A search of crystals that contain titanium for a given formation energy

The search covers 14 crystals that contain titanium for a formation energy of -1.32 eV/atom ± 0.10 eV/atom. Each candidate is calculated separately with PBE in VASP 6.6.1. Earlier calculations provide the following volumes per atom for the candidates.

```
candidate	structure	volume per atom (Å³)
HfTiSi2O8	P2	10.76
Ti3VO8	P-4m2	11.51
ZrTiS4	Pc	18.93
HfTi3N4	P4/mmm	10.24
LaTiSeO2	P4/mmm	16.57
Y2TiMnO6	P2_1/m	11.85
Ti7Al4Cu3	P4mm	15.43
TiPb3F10	Pmmm	14.08
LiTiPt2	Heusler	14.59
Zr3TiN4	I4/mmm	11.59
TiNbV2O8	Pmmm	10.75
Ti4Al2CN	P-3m1	13.62
BaSrTiVO6	Pmmm	12.32
Ti2NbMoSi4	Pmm2	15.09
```

Earlier results for crystals that contain titanium show that those with a larger volume per atom mostly have a higher formation energy. This guides the choice of the next candidate. The search starts with Zr3TiN4: formation energy is -1.71 eV/atom. The result is below target. Next is BaSrTiVO6, with a larger volume per atom of 12.32 Å³, giving -2.92 eV/atom. BaSrTiVO6 does not follow the rule of thumb. Its result moved away from the target, so volume per atom alone does not decide. To raise the value, LaTiSeO2 (volume per atom 16.57 Å³, so larger) is tried: -2.31 eV/atom. To raise the value, ZrTiS4 (volume per atom 18.93 Å³, so larger) is tried: -1.26 eV/atom. Search complete: ZrTiS4, with -1.26 eV/atom, after four runs.